# Debye temperature across crystals that contain molybdenum: locating a wanted value

The task is to find which of 9 crystals that contain molybdenum has a Debye temperature of 540 K, within 8 K. The Debye temperature is calculated for one candidate at a time with MACE-MPA-0 in MACE 0.3.16. The following table gives the known mean atomic mass of each candidate.

```
candidate   structure  mean atomic mass (u)
W2MoSi6          C2/m                 70.24
TaNbMo           P3m1                123.27
V2FeMo        Heusler                 63.42
FeMoP2          P-3m1                 53.44
PdRh7Mo          Imm2                102.53
RuW3Mo2          Amm2                140.75
TaNbCo8Mo2       P3m1                 78.10
Zr2TiMo2N5       R-3m                 49.23
Co4Ni5Mo3      P4/mmm                 68.09
```

Among crystals that contain molybdenum, a higher mean atomic mass has mostly gone with a lower Debye temperature in earlier results, and the search uses this to choose the next candidate.

For the first candidate, TaNbMo, the calculation gives 282 K.

The result is below the target. We move to a crystal with a lower mean atomic mass, FeMoP2 at 53.44 u, and obtain 545 K.

Its result is within the tolerance, so the search stops here with this crystal as the answer.